### A target defect formation energy among magnesium interstitials

Among 13 magnesium interstitials, we look for one with a defect formation energy of 0.5 eV, to within 0.1 eV. Each candidate is calculated in turn with MACE-MPA-0, using MACE.

The table below gives the maximum shift of a host atom of the candidates, as found in earlier calculations.

| candidate | crystal structure | defect | max. shift of a host atom (Å) |
|---|---|---|---|
| Ba4Mg2In2Si3Ge | Fmm2 | Mg interstitial, cell of 25 atoms | 0.590 |
| Na2MgSiO4 | Pc | Mg interstitial, cell of 33 atoms | 1.537 |
| MgTe | wurtzite | Mg interstitial, cell of 37 atoms | 0.198 |
| Mg3SeS2 | I-4m2 | Mg interstitial, cell of 31 atoms | 0.218 |
| MgTiO3 | C2/m | Mg interstitial, cell of 31 atoms | 0.684 |
| Mg2SiSnN4 | I-4 | Mg interstitial, cell of 33 atoms | 0.415 |
| MgSc2Se4 | spinel | Mg interstitial, cell of 29 atoms | 1.965 |
| MgCdTe2 | P3m1 | Mg interstitial, cell of 37 atoms | 2.904 |
| MgZnSeS | P3m1 | Mg interstitial, cell of 49 atoms | 2.666 |
| MgZnAg6 | P4/mmm | Mg interstitial, cell of 33 atoms | 2.857 |
| LaMg7 | P4/mmm | Mg interstitial, +2% biaxial strain in the (001) plane, cell of 65 atoms | 1.230 |
| CaMgTe2 | P3m1 | Mg interstitial, +1.2% biaxial strain in the (0001) plane, cell of 37 atoms | 0.147 |
| MgS | wurtzite | Mg interstitial, +1.6% biaxial strain in the (0001) plane, cell of 37 atoms | 0.258 |

Among magnesium interstitials, a larger maximum shift of a host atom has mostly gone with a lower defect formation energy in earlier results. We use this to decide which candidate to try.

We start with the Mg interstitial in CaMgTe2, which gives 1.5 eV. We are above the target, so we move to a larger maximum shift of a host atom and take the Mg interstitial in LaMg7 (1.230 Å). The result is 2.2 eV. The result for the Mg interstitial in LaMg7 went against the rule of thumb, away from the target. This shows the maximum shift of a host atom is not the whole story, and the search continues. Since the value is too high, we pick a candidate with a larger maximum shift of a host atom. That is the Mg interstitial in MgZnSeS, at 2.666 Å, which yields 0.5 eV. With this crystal the target of 0.5 eV is met, and the search ends after three runs.